This section searches for the biaxial strain in the (001) plane that gives MgZn3Te4 (Amm2) a minimum direct gap of 2.162 eV, with a tolerance of 0.003 eV. All runs use HSE06, as implemented in VASP 6.6.1. The structures used here had been relaxed with r2SCAN in a previous step. The available settings are limited to -0.75, 0, +0.75 and +1.5 %.

The first run, at 0 %, gives 2.154 eV.

Being below the target, this result alone does not show which way to move. A run at −0.75 % gives 2.161 eV.

With this result inside the tolerance, the search is complete after two runs.